The aim was to find the share of Pb replaced by Mg at which PbS (rock salt) attained a mean nearest-neighbour distance of 2.5888 Å within 0.0200 Å. Calculations were performed with r2SCAN in VASP 6.6.1. Only the settings 0, 25, 50, 75 and 100 % were available for the calculations.

The starting point was 75 %, with a result of 2.7316 Å.

The value so far was too high, so a second calculation was performed at 100 % to determine the direction. This gave 2.5964 Å.

The target of 2.5888 Å was thus met within the tolerance, and no further runs were made.